To determine the strain along [0001] under uniaxial stress at which LaYAl2O6 (R32) attains a transverse strain of 0.178 %, within 0.020 %, a series of SevenNet-l3i5+D3(BJ) calculations was carried out in SevenNet. Calculations are available only at -1, -0.5, +0.5 and +1 %, so the search is confined to these settings.

A first run at −0.5 % produces 0.094 %. It is known that a crystal that is stretched in one direction usually shrinks across it. As the result so far was too low, the search continued with −1 %, yielding 0.190 %. This is close enough to the target of 0.178 %, and the search ended after two runs.